Which of 11 crystals of space group P3m1 that contain ruthenium has a formation energy of 0.10 eV/atom, within 0.02 eV/atom? We calculate the formation energy with PBE in Quantum ESPRESSO, one candidate at a time.

We start from the mean nearest-neighbour distance of each candidate, which earlier calculations provide. The values are collected below.

\begin{tabular}{lr}
\hline
candidate & mean nearest-neighbour distance (Å) \\
\hline
Cu2AgRu & 2.612 \\
NiRhRu2 & 2.590 \\
Ni2RuMo3Si3 & 2.403 \\
Ta2Ru2CN3 & 2.044 \\
NbRuCN & 2.089 \\
CoNiRu & 2.525 \\
ZrRuMo4N6 & 2.158 \\
CoPtRuSi6 & 2.364 \\
Ru2Mo2As3C & 2.423 \\
CoPdRuSi6 & 2.366 \\
CoNiRuSi6 & 2.338 \\
\hline
\end{tabular}

We pick candidates with one trend in mind. In earlier results for crystals of space group P3m1 that contain ruthenium, a larger mean nearest-neighbour distance mostly came with a higher formation energy. For CoNiRu, our first candidate, the calculation gives 0.16 eV/atom. We need a lower result, which points to a smaller mean nearest-neighbour distance. Ni2RuMo3Si3, with 2.403 Å, gives -0.04 eV/atom. The last two results, joined by a straight line, point to a mean nearest-neighbour distance of about 2.488 Å. Among those left, Ru2Mo2As3C is closest at 2.423 Å. It gives 0.13 eV/atom. The search ends here without a hit. The rule that guided it, combined with what we computed, points to a mean nearest-neighbour distance somewhere from 2.403 Å to 2.423 Å. There is no untried candidate in that interval, so we stop. For the record, the closest result was the one for Ru2Mo2As3C, at 0.13 eV/atom.